**Crystals that contain titanium: looking for a chosen formation energy**

The aim is to find, among 10 crystals that contain titanium, one whose formation energy is -0.54 eV/atom to within 0.10 eV/atom. Each candidate is calculated in turn with PBEsol, using VASP 6.6.1.

From earlier calculations, the mean nearest-neighbour distance is already known for every candidate:

```
candidate   structure  mean nearest-neighbour distance (Å)
NaGdTi2O6       I-42m                               2.0358
MgTi6AlC2      P4/mmm                               2.2526
TiVO4          P2_1/c                               1.9055
TiPtRuSi2       I-4m2                               2.4414
Ti3VAl6Ni2       P2/m                               2.5429
SrTiO3           R-3c                               2.0847
TiNbW2C4         Pmm2                               2.1785
HfTiMoN3         I4mm                               2.1037
Ti2TaVS8         Cmm2                               2.3308
ZrTi2VSi8        Pmm2                               2.4977
```

Past results for crystals that contain titanium point the way: a larger mean nearest-neighbour distance has mostly come with a higher formation energy, and the choice follows from that.

To start, we calculate Ti3VAl6Ni2 and get -0.43 eV/atom. The value lies above the target, and ZrTi2VSi8, whose mean nearest-neighbour distance of 2.4977 Å is smaller, is tried next. The result is -0.61 eV/atom. So this is the one, and no further candidates need checking.